Finding the biaxial strain in the (11-20) plane at which TiO2 (P6_222) reaches a wanted minimum direct gap

We look for the biaxial strain in the (11-20) plane at which TiO2 (P6_222) has a minimum direct gap of 3.609 eV (to within 0.007 eV), using PBEsol in VASP 6.6.1. Runs can be performed at -4.5, -3, -1.5 and 0 %, but not at any intermediate setting.

At 0 %, the first result is 3.471 eV. Starting from an extreme setting, the first result came out too low. This leaves the settings on one side only, and the next run, with -3 %, yields 3.584 eV.

The last step went the right way but not far enough, so we go on to -4.5 %, which gives 3.614 eV. This matches the target of 3.609 eV within the tolerance, so the search ends.